Task: among 8 films with (110) faces, locate one whose electron affinity lies within 0.1 eV of 1.6 eV. Each candidate gets its own PBEsol calculation in ABINIT. The band gaps of the candidates come from earlier calculations and are listed below.

```
candidate,crystal structure,film,band gap (eV)
ZnSe(110),–,"10 Å, Se at the surface",1.8
CaS(110),rock salt,10.0 Å,1.9
LiVF4(110),I4_1/a,6.9 Å,0.7
ZnTe(110),zinc blende,10.7 Å,1.7
CsI(110),rock salt,5.4 Å,3.8
RbBr(110),rock salt,9.7 Å,3.8
MgTe(110),–,"12 Å, Te at the surface",0.5
GaP(110),zinc blende,3.8 Å,1.8
```

For films with (110) faces, earlier results link a larger band gap to a smaller electron affinity in most cases. That guides which candidate comes next.

Starting candidate ZnSe(110). Result: 3.9 eV. Too high. We pick CsI(110) with a larger band gap of 3.8 eV and obtain 1.6 eV. That settles it. This crystal is the one sought, found after two runs.